Among 9 crystals that contain oxygen, which has a band gap of 1.3 eV, within 0.1 eV? To find out, we calculated the band gap of one candidate at a time with PBE in VASP. The table below gives the formation energy for each candidate, as obtained in earlier calculations.

| candidate | formation energy (eV/atom) |
|---|---|
| BaSr3Ca2Mo2O12 (P-4m2) | -2.664 |
| Ca2TiGeO6 (R3) | -2.675 |
| Cs2AsPH4O8 (Pm) | -1.610 |
| Ti2NbO6 (P-3m1) | -2.657 |
| Si3GeO8 (P4/mmm) | -1.374 |
| ScZn4InO7 (P6_3/mmc) | -1.824 |
| KLuTi2O6 (Amm2) | -2.991 |
| MgZn2O3 (P6_3mc) | -1.848 |
| LaLuCl2O2 (Imma) | -3.062 |

In earlier results for crystals that contain oxygen, the formation energy and the band gap mostly move in opposite directions, so that a higher formation energy goes with a smaller band gap. We use this to pick candidates. For the first candidate, Si3GeO8, the calculation yields a band gap of 0.8 eV. Since the result is too low, we moved to a lower formation energy and calculated ScZn4InO7 (-1.824 eV/atom), obtaining 1.2 eV. That matches the target of 1.3 eV, so this is the crystal sought, found after two runs.